### Matching a wanted mean nearest-neighbour distance in SrTe (rock salt) by changing the strain along [001] under uniaxial stress

You want to know what strain along [001] under uniaxial stress brings the mean nearest-neighbour distance of SrTe (rock salt) to 3.24 Å, give or take 0.01 Å. I find out with PBEsol in VASP. I can run the calculations at -3, -2, -1 and 0 % and at no other settings.

Starting at 0 %, I get a value of 3.31 Å.

At this point the result is too high, and stretching a crystal usually moves its atoms apart. That points to -2 %, and the run there gives 3.24 Å. It falls within the tolerance, which ends the search after two runs.